The task is to find, among 11 crystals of 5 elements, a crystal whose minimum direct gap is 5.4 eV to within 0.1 eV. The minimum direct gap is computed with MS2 in VASP, one crystal after another. The structures used here were not relaxed with the same method: they had been relaxed with PBEsol beforehand.

The table lists the mean atomic mass of the candidates, which is known in advance.

| candidate | mean atomic mass (u) |
|---|---|
| Al2GaIn3As3P3 (Cm) | 65 |
| BaSrZrHfO6 (P4_2/mmc) | 59 |
| SrHfTiPbO6 (Pmmm) | 62 |
| Hg3Pb3TeSe2S3 (P31m) | 134 |
| Ca2MgCdI2N2 (Cmm2) | 62 |
| Na6Se2ClO8F (Fm-3m) | 27 |
| Na6S2ClO8F (Fm-3m) | 21 |
| BaSrHfPbO6 (P4_2/mmc) | 71 |
| Ca2MgHgI2N2 (Cmm2) | 73 |
| BaLaPbPO6 (F-43m) | 61 |
| Na6Te2ClO8F (Fm-3m) | 32 |

In earlier work on crystals of 5 elements, crystals with a higher mean atomic mass mostly had a smaller minimum direct gap. We rely on this trend, within crystals of 5 elements, to pick the next candidate. The first calculation, for Al2GaIn3As3P3, gives 1.5 eV. With the value too low, the next choice is Na6S2ClO8F, which has a lower mean atomic mass of 21 u and gives 5.4 eV. This crystal matches the target of 5.4 eV, and the search ends after two runs.